# Fermi velocity of crystals that contain lanthanum: screening for a target value

Task: among 8 crystals that contain lanthanum, find one with a Fermi velocity of 3.511 ×10⁵ m/s ± 0.090 ×10⁵ m/s. Candidates are calculated one by one with rSCAN in VASP 6.6.1. Earlier calculations give the volume per atom of all candidates. They are collected in the following table.

| candidate | structure | volume per atom (Å³) |
|---|---|---|
| LaN2 | fluorite | 16.454 |
| LaAg | CsCl type | 27.733 |
| LiLaAg2 | P4/mmm | 23.351 |
| LaH2 | fluorite | 15.086 |
| LaZn | CsCl type | 26.329 |
| LaI2 | fluorite | 40.116 |
| LaMg | CsCl type | 31.321 |
| LaO | rock salt | 16.960 |

In earlier results for crystals that contain lanthanum, the Fermi velocity is mostly lower where the volume per atom is larger. This was taken as a guide for the search among crystals that contain lanthanum. For LaAg, taken first, the Fermi velocity is found to be 5.222 ×10⁵ m/s. The value exceeds the target. A larger volume per atom is chosen, that of LaI2 (40.116 Å³), giving 1.318 ×10⁵ m/s. The target corresponds, by a straight line through the two latest results, to a volume per atom of about 33.160 Å³. LaMg is closest at 31.321 Å³. It gives 3.456 ×10⁵ m/s. With this result the search ends, since this crystal is the one being looked for.